# Matching a required density among crystals of space group Amm2

Which of 10 crystals of space group Amm2 reaches a density of 3.780 g/cm³, within 0.400 g/cm³? Candidates are calculated one after another with PET-OMAD-S in UPET. Each candidate's mean atomic mass is known in advance:

| candidate | mean atomic mass (u) |
|---|---|
| NiPt2Ge2 | 118.82 |
| Al2In2AsP3 | 56.43 |
| TiAl4Mo | 41.96 |
| BaCaTi2O6 | 36.91 |
| Ta5NbC3N3 | 89.64 |
| BaTi2PbO6 | 53.63 |
| Al2Ga2Sb3P | 73.71 |
| CaCdS2O8 | 28.72 |
| AlIn3AsP3 | 67.41 |
| TiNbSi4 | 42.19 |

Among crystals of space group Amm2, a higher mean atomic mass has mostly gone with a higher density in earlier results. The search uses this to choose candidates. The first candidate is AlIn3AsP3, with a density of 4.539 g/cm³. The result is above target. Next is Al2In2AsP3, with a lower mean atomic mass of 56.43 u, giving 4.007 g/cm³. The target is met within the tolerance, and this crystal ends the search.